Using AM05 in VASP 6.6.1, I searched for the biaxial strain in the (001) plane that brings the minimum direct gap of MgPb2TeO6 (Fm-3m) to 2.71 eV, within 0.01 eV. The structures used here had already been relaxed with r2SCAN. The settings are limited to -0.75, 0, +0.75 and +1.5 %, so any run has to use one of them.

I began with a run at 0 % and got 2.68 eV. The value is too low, and one run alone does not show the direction. A second run at +0.75 % gave 2.61 eV. Wrong direction. On the other side, at -0.75 %, I got 2.71 eV. Since this lies within the tolerance, no further runs were needed. The search took three runs in total.